## The density of states near the Fermi level across films that contain niobium and the search for a target value

Which of 12 films that contain niobium reaches a density of states near the Fermi level of 1.39 states/eV per atom within 0.04 states/eV per atom? We answer this by calculating each candidate in turn with PBE in Quantum ESPRESSO. The table below lists the mean nearest-neighbour distance of every candidate from earlier calculations.

```
candidate,crystal structure,film,mean nearest-neighbour distance (Å)
Nb5VN3(010),Cm,18.2 Å,2.08
NbPd2MoSi2(100),Pmn2_1,7.4 Å,2.45
NbSiC2(11-20),R3m,8.0 Å,1.91
HfNbO4(101),P4/mmm,8.7 Å,2.13
TaNb3(110),Fm-3m,9.4 Å,2.77
Nb5CN4(001),I4/m,4.4 Å,2.15
Ti3NbN4(100),I4/mmm,6.4 Å,2.07
Nb2CO(10-10),R-3m,5.5 Å,2.09
Ta3Nb2N5(11-20),–,"7 Å, Nb at the surface",2.15
NbVCN(11-20),P3m1,4.4 Å,2.00
NbMo6(111),–,"13 Å, Nb at the surface",2.64
Nb5Fe2(001),–,"12 Å, Fe at the surface",2.72
```

Earlier work on films that contain niobium shows the density of states near the Fermi level mostly rising together with the mean nearest-neighbour distance, so candidates with a larger mean nearest-neighbour distance are expected to have a higher density of states near the Fermi level. The first candidate is NbVCN(11-20), and its density of states near the Fermi level comes out as 0.82 states/eV per atom. The result falls short of the target. We therefore pick NbMo6(111), whose mean nearest-neighbour distance is larger at 2.64 Å, and obtain 0.95 states/eV per atom. The value falls short, so we move to TaNb3(110), with a larger mean nearest-neighbour distance of 2.77 Å. It returns 1.37 states/eV per atom. With this result the search finds its crystal and stops after three runs.